This run series determines the strain along [010] under uniaxial stress at which the volume per atom of Mg2PbTe2Se (Imm2) reaches 34.904 Å³, within 0.006 Å³. Each run is a PBEsol calculation in VASP. The available settings are limited to -1, 0, +1 and +2 %.

At 0 %, the first run gives 34.842 Å³. The value so far is too low. Since stretching a crystal usually gives it more volume, the next setting is taken from the side this points to. That setting is +1 %. It gives 34.880 Å³.

The last two results define a straight line. This line meets the target at about +1.6 %. The next run uses the nearest setting, +2 %, and gives 34.903 Å³. The result matches the target of 34.904 Å³ within the tolerance. No further runs are needed.